Selection of a crystal by band gap from crystals of space group P-4m2

The aim was to find which of 13 crystals of space group P-4m2 had a band gap of 2.532 eV, within 0.200 eV. The band gap was calculated with HSE06 in the unnamed plane-wave code, one candidate at a time. The crystal structures had been relaxed beforehand with PBEsol. The candidates and their known values of mean atomic mass were as follows.

```
candidate   mean atomic mass (u)
Ni2SbBr                     79.8
Hf2SiGeSe2                 102.6
ZrHfO4                      55.6
NbAlO4                      30.6
Hf3GeO8                     61.3
MnZnTe2                     93.9
ZrTiO4                      33.8
NbInO4                      45.3
Hf3WO8                      70.6
YTaO4                       55.6
AlGa2InP4                   50.6
Gd2I2NCl                   103.0
ZnCoTe2                     94.9
```

Since earlier results for crystals of space group P-4m2 had mostly paired a higher mean atomic mass with a smaller band gap, this relation was used to pick the next candidate. First, NbInO4 was calculated, giving 3.375 eV. A result that high called for a higher mean atomic mass. The next candidate, YTaO4, with a mean atomic mass of 55.6 u, gave 3.989 eV. The result for YTaO4 moved away from the target, against the rule of thumb, so the mean atomic mass was not all that counted. The search went on. Since the value was above the target, the search moved to a higher mean atomic mass with Hf3WO8, at 70.6 u, which gave 0.000 eV. A straight line through the last two results put the target at a mean atomic mass of about 61.1 u. Of the remaining candidates, Hf3GeO8 (61.3 u) came nearest and gave 2.489 eV. This crystal was the one sought, and no further candidates were examined.